Which of the crystals of space group I-4m2 has the desired band gap?

To find a band gap of 0.53 eV, within 0.05 eV, among 12 crystals of space group I-4m2, I ran r2SCAN calculations in GPAW 26.7.0 for one candidate after another.

The formation energy of each candidate is known from earlier calculations and is listed below.

| candidate | formation energy (eV/atom) |
|---|---|
| AlGa2As2P | -0.5241 |
| GeSb2Te2Se2 | -0.0362 |
| In2GeS4 | -0.4904 |
| NaAgPdH4 | -0.0632 |
| CaMgNF | -1.9998 |
| Lu2H2C | -0.3180 |
| NaLiBi2Te4 | -0.5783 |
| Ge5C | 0.4066 |
| ScGeBiTe4 | -0.4817 |
| Al2CuAsSe2 | -0.7026 |
| AlGa2P2N | -0.4220 |
| In3SbP2 | -0.2923 |

For crystals of space group I-4m2, previous results indicate that the formation energy and the band gap tend to move in opposite directions: where the formation energy is higher, the band gap is mostly smaller. This informs the order of candidates. Starting with Ge5C, the result is 0.00 eV. That is too low, so the next candidate should have a lower formation energy: NaAgPdH4, at -0.0632 eV/atom. It gave 0.39 eV. Draw a straight line through the last two points. It reaches the target at a formation energy of roughly -0.2318 eV/atom. In3SbP2, at -0.2923 eV/atom, is the closest match left. It gives 0.33 eV. Contrary to the expected trend, In3SbP2 took the result further from the target. The formation energy alone does not decide the outcome. Since the result is below the target, I chose a crystal with a lower formation energy, namely ScGeBiTe4 (-0.4817 eV/atom), which gave 0.00 eV. The rule of thumb failed for ScGeBiTe4, whose result lies further from the target. Clearly the formation energy is not the only influence. Since the result is below the target, I chose a crystal with a lower formation energy, namely Al2CuAsSe2 (-0.7026 eV/atom), which gave 1.14 eV. A linear estimate from the last two results points to a formation energy near -0.5844 eV/atom. The closest remaining candidate is NaLiBi2Te4, at -0.5783 eV/atom, which gives 0.55 eV. With this result, the crystal sought has been found, after six runs.